**Target strain normal to the plane for RuSi (CsCl type): search over biaxial strain in the (001) plane**

We search for the biaxial strain in the (001) plane that brings the strain normal to the plane of RuSi (CsCl type) to 0.864 %, allowing 0.080 %, using PET-OMat-S in UPET. We can run the calculation at -1.6, -0.8, +0.8 and +1.6 %, but not at any other setting.

The search begins at −0.8 %, which gives 0.423 %. So far the result is too low. It is known that a crystal that is stretched in a plane usually gets thinner across it. This points to −1.6 % as the next setting, which yields 0.894 %. That meets the target of 0.864 % within the tolerance. The search ends after two runs. Exactly 0.864 % would occur at about −1.549 %, interpolated between the runs.